We seek, among 14 crystals of space group Cm, one with a maximum zone-centre phonon frequency without LO shift of 439 cm⁻¹ (tolerance 20 cm⁻¹). Candidates are calculated one by one with MACE-MPA-0 in MACE. Earlier calculations give the bulk modulus of each candidate, listed below.

```
candidate,bulk modulus (GPa)
LaLu3Y2O9,141
Al3GaIn2Sb6,47
Ni3Au2Sb2,101
AlGa5P4N2,77
Zn3HgSe2S2,56
HfTi2WO8,145
In2GeSnO7,98
Ta3Nb2C5,312
Nb3Si4Ge2C5,126
YGaN2,104
GaIn5SbAs5,50
AlGa4BP6,82
HfTi2O5,105
MgInAgSe3,42
```

Among crystals of space group Cm, a higher bulk modulus has mostly gone with a higher maximum zone-centre phonon frequency without LO shift in earlier results, and we use this to choose. The calculation for HfTi2O5, taken first, gives 594 cm⁻¹. The value is too high. Moving to a lower bulk modulus, GaIn5SbAs5 (50 GPa) gives 217 cm⁻¹. A straight line through the last two results puts the target at a bulk modulus of about 82 GPa. Of those left, AlGa4BP6 is nearest (82 GPa) and gives 501 cm⁻¹. A linear estimate from the last two results gives a bulk modulus of roughly 75 GPa. The closest remaining candidate is AlGa5P4N2, at 77 GPa, which gives 437 cm⁻¹. That is close enough to the target, so this crystal is the answer.